Which of the crystals of space group Cm came closest to the wanted volume per atom

Which of 10 crystals of space group Cm had a volume per atom of 27.08 Å³, within 0.60 Å³? To find out, we calculated the volume per atom of one candidate at a time, using PBEsol in the unnamed plane-wave code. For every candidate, the mean atomic mass was known in advance. It is given in the table below.

```
candidate     mean atomic mass (u)
Si3GeC                       33.78
Zn2Cd4Te3Se3                100.01
Cd3HgTeS3                    95.20
VGaC2                        36.17
Cd4Se3S                      89.83
Y2ScInN4                     49.20
TaVMoO8                      41.44
ZnBe2CdTe3Se                 82.20
VW4Si7Ge3                    80.05
In4AsP3                      78.39
```

Our choice was guided by earlier results for crystals of space group Cm. In those, a higher mean atomic mass had mostly come with a larger volume per atom. We started with Si3GeC. Its volume per atom was 16.14 Å³. We were below the target. Following the rule of thumb, we tried VW4Si7Ge3, whose mean atomic mass of 80.05 u is higher. The result was 13.67 Å³. Here the rule of thumb failed: the result for VW4Si7Ge3 was further from the target than before. Other things besides the mean atomic mass played a part, so we went on. We were below the target. Following the rule of thumb, we tried Zn2Cd4Te3Se3, whose mean atomic mass of 100.01 u is higher. The result was 28.93 Å³. Using a linear estimate from the last two results, we expected the target at a mean atomic mass of about 97.59 u. Among the remaining candidates, Cd3HgTeS3 was nearest, at 95.20 u. It gave 26.97 Å³. This was the crystal we had been looking for, so the search stopped here.